## Searching crystals that contain hydrogen for one with the wanted longitudinal speed of sound

I went looking among 10 crystals that contain hydrogen for one with a longitudinal speed of sound of 7.14 km/s (tolerance 0.10 km/s), running VASP 6.6.1 with PBEsol on one candidate after another. The mean atomic mass is already known for every candidate, and I list it below.

| candidate | structure | mean atomic mass (u) |
|---|---|---|
| BaGaSnH | P3m1 | 82 |
| AlGa3H12 | R-3m | 16 |
| KNaPdH4 | I-4m2 | 25 |
| CdAgHCO3 | P-6m2 | 40 |
| GaHO2 | Pmn2_1 | 26 |
| Al3GaH12 | R-3m | 10 |
| RbKH2 | P4/mmm | 32 |
| Lu3TiH8 | Pm-3m | 48 |
| K2Na2HCl3 | I4/mmm | 29 |
| LiNiH2 | P4/mmm | 17 |

Among crystals that contain hydrogen, a higher mean atomic mass has mostly gone with a lower longitudinal speed of sound in earlier results. I let that steer which candidate to try. The first crystal I calculated was BaGaSnH, which gave 3.82 km/s. That was too low. I tried CdAgHCO3 next, with a mean atomic mass of 40 u, which is lower, and found 4.18 km/s. As the last result was too low, the search moved to a lower mean atomic mass and took AlGa3H12 (16 u), giving 5.79 km/s. Too low. Next I took Al3GaH12, whose mean atomic mass is lower (10 u), and got 7.13 km/s. So this one fits, and I did not need to look further.